### Screening films that contain phosphorus by ionisation energy

Which of 12 films that contain phosphorus has an ionisation energy of 4.62 eV, within 0.03 eV? To find out, I calculated the ionisation energy of the candidates one at a time with PBE in VASP 6.6.1. The structures were not relaxed in these calculations but had been relaxed with PBEsol before. From earlier calculations, the band gap of every candidate is already known. The values are as follows.

```
candidate         crystal structure                    film  band gap (eV)
InP(110)                zinc blende                   8.3 Å           1.33
Ca2ZrGeB2P2(100)                  –  8 Å, Zr at the surface           0.26
B2PN(11-20)                    P3m1                   5.8 Å           0.86
Cd2PCl(11-20)                     –   9 Å, P at the surface           0.95
CdGeAsP(11-20)                  R3m                   4.1 Å           1.09
Al2GaInP4(11-20)                R3m                   9.8 Å           1.03
In2SbP(11-20)                   R3m                   6.6 Å           0.30
Cd4BiPCl2(11-20)                  –  9 Å, Bi at the surface           0.72
BP(110)                 zinc blende                  16.0 Å           0.37
Sb2PClO(100)                 P4/nmm                   7.8 Å           0.55
B4PN3(010)                       Cm                   6.8 Å           2.05
AlIn2SbP2(010)                 Imm2                  10.6 Å           0.39
```

To choose the next candidate, I relied on earlier results for films that contain phosphorus: those with a larger band gap mostly show a higher ionisation energy. For Sb2PClO(100), the first candidate, the result was 4.73 eV. To bring the value down, the next crystal needed a smaller band gap. I took AlIn2SbP2(010), with 0.39 eV, and the result was 4.61 eV. The search can stop here, as this crystal matches the target value, 4.62 eV.